Which of 12 crystals of space group Cm has a maximum zone-centre phonon frequency without LO shift of 370.8 cm⁻¹, within 20.0 cm⁻¹? We calculate the maximum zone-centre phonon frequency without LO shift one candidate at a time with MACE-MPA-0+D3(BJ) in MACE 0.3.16. Values of the volume per atom from earlier calculations are available for all candidates and appear in the table that follows.

| candidate | volume per atom (Å³) |
|---|---|
| AlGa5As6 | 22.835 |
| Sb4AsTe4Br | 30.558 |
| GaIn2Se2S | 27.543 |
| Zn4TeSe3 | 24.120 |
| BiSb3Te4Se2 | 30.480 |
| Bi2Sb2Te3S3 | 28.828 |
| Y2Sc3AlN6 | 11.937 |
| Sc3Al4GaN8 | 11.853 |
| ZrTi5N4O6 | 11.996 |
| Mo3Te2Se3S | 21.524 |
| MgZnCd2Te4 | 33.020 |
| Al3Ga3P5N | 18.501 |

For crystals of space group Cm, earlier results indicate that the maximum zone-centre phonon frequency without LO shift is mostly lower where the volume per atom is larger, and the search made use of this.

1. Starting with Al3Ga3P5N, the calculated maximum zone-centre phonon frequency without LO shift is 554.3 cm⁻¹.
2. The result is above the target, so Zn4TeSe3, with a larger volume per atom of 24.120 Å³, is calculated next and gives 219.2 cm⁻¹.
3. A linear estimate from the last two results places the target near a volume per atom of 21.578 Å³, so we take Mo3Te2Se3S, the closest remaining candidate at 21.524 Å³, which yields 369.6 cm⁻¹.

This crystal therefore meets the target of 370.8 cm⁻¹, which completes the search after three runs.